Task: find the pressure that brings the maximum zone-centre phonon frequency without LO shift of Sb2Te3 (R-3m) to 167.07 cm⁻¹ (tolerance 0.70 cm⁻¹). Method: PBE+D3(BJ), program: GPAW. The set of settings for which results can be obtained is limited to 0, 1.5, 3 and 6 GPa.

At 1.5 GPa, the first run yields 170.57 cm⁻¹. Since the value exceeds the target and one run gives no direction, the next run is at 6 GPa. The result is 182.33 cm⁻¹. Fitting a straight line to the last two runs gives roughly 0.2 GPa. The closest setting is 0 GPa, where the value is 167.41 cm⁻¹. This meets the target 167.07 cm⁻¹ within the tolerance. The search ends, having taken three runs.